Among 16 films that contain platinum, one with a density of states near the Fermi level of 0.517 states/eV per atom (tolerance 0.020 states/eV per atom) is sought. Each candidate is calculated in turn at the PBEsol level in GPAW. Values of mean nearest-neighbour distance for each candidate, from earlier calculations, are listed below.

| candidate | crystal structure | film | mean nearest-neighbour distance (Å) |
|---|---|---|---|
| CoPtSi4(101) | P4/mmm | 6.4 Å | 2.308 |
| BaPtSi3(100) | I4mm | 6.6 Å | 2.609 |
| PtPb(10-10) | NiAs type | 3.7 Å | 2.754 |
| CrPtTe4(10-10) | P-3m1 | 6.9 Å | 2.618 |
| PtRu2(001) | Immm | 8.2 Å | 2.590 |
| Ga3Pt2(0001) | P-3m1 | 5.2 Å | 2.577 |
| PtMo(001) | Pmma | 19.7 Å | 2.705 |
| PdPt5Ge3(010) | Amm2 | 11.6 Å | 2.476 |
| Pt2SiGe(001) | P2_1/c | 7.3 Å | 2.397 |
| Al4CuPt(11-20) | R-3m | 6.2 Å | 2.471 |
| PtGe2(001) | Pnnm | 4.4 Å | 2.462 |
| TiPtGe2(010) | Pmc2_1 | 19.3 Å | 2.533 |
| NiPtGe2(100) | Pmn2_1 | 3.6 Å | 2.461 |
| PtIrSi2(010) | Pmc2_1 | 6.0 Å | 2.322 |
| TiPtSi2(010) | Pmn2_1 | 10.9 Å | 2.490 |
| Pd5PtGe3(010) | Amm2 | 17.3 Å | 2.490 |

Earlier results for films that contain platinum show that those with a larger mean nearest-neighbour distance mostly have a higher density of states near the Fermi level. This guides the choice of candidates. First run: Ga3Pt2(0001), with a density of states near the Fermi level of 0.398 states/eV per atom. Since the value is below the target, CrPtTe4(10-10) is chosen next for its larger mean nearest-neighbour distance of 2.618 Å. It yields 0.546 states/eV per atom. A straight line through the last two results puts the target at a mean nearest-neighbour distance of about 2.610 Å. Of the remaining candidates, BaPtSi3(100) comes nearest (2.609 Å), and it gives 0.503 states/eV per atom. This is the required crystal. The search is complete after three runs.